### Which of the films with (100) faces has the wanted ionisation energy

Which of 13 films with (100) faces has an ionisation energy of 4.5 eV, within 0.1 eV? To find out, we calculate the ionisation energy with PBE in VASP for one candidate after another. For each candidate, the band gap from earlier calculations is as follows.

```
candidate	crystal structure	film	band gap (eV)
NaTaO3(100)	Cmcm	10.8 Å	3.48
NaBiSeS(100)	Pmn2_1	8.4 Å	0.63
MgZnO2(100)	C2/m	19.3 Å	2.15
Mg5TeSe3S(100)	Imm2	6.4 Å	2.00
InTe(100)	I4/mcm	8.6 Å	0.68
LiAgF2(100)	Pmn2_1	6.3 Å	1.80
Zn5TeS4(100)	I-4m2	4.0 Å	1.75
GaIn2AsP2(100)	Imm2	6.2 Å	0.64
GaAlN2(100)	Pca2_1	5.5 Å	2.14
GaIn2SbAs2(100)	Imm2	8.8 Å	0.85
Ge4Sn(100)	C2/m	12.1 Å, H-capped	0.37
ScAlN2(100)	C2/m	6.6 Å	1.24
GaInAs2(100)	C2	8.4 Å	0.94
```

Among films with (100) faces, a larger band gap has mostly gone with a higher ionisation energy in earlier results. We use this to pick the next candidate.

For the first candidate, GaInAs2(100), the ionisation energy comes out as 4.9 eV. Since the result exceeds the target, the next choice is Ge4Sn(100), whose band gap of 0.37 eV is smaller. It yields 4.5 eV. This crystal meets the target of 4.5 eV, and the search stops after two runs.